The question addressed here is at which share of P replaced by As the longitudinal speed of sound of AlGa2P3 (Cc) comes to 5.07 km/s, allowing a deviation of 0.06 km/s. Calculations with MACE-MPA-0, run in MACE 0.3.16, are used to answer it. Calculations in this data set can be run only at 16.7, 50, 83.3 and 100 %, and no intermediate settings are available.

A first calculation at 16.7 % returns 6.21 km/s. The search began at one end of the settings, where the result turned out too high. Only one direction was left open after that, and the following run, at 50 %, gave 5.72 km/s. According to a linear estimate based on the last two runs, the target is reached at about 94 %. The nearest available setting is 100 %, where the result is 5.03 km/s. As this lies within the tolerance of the target, the search ended at this point.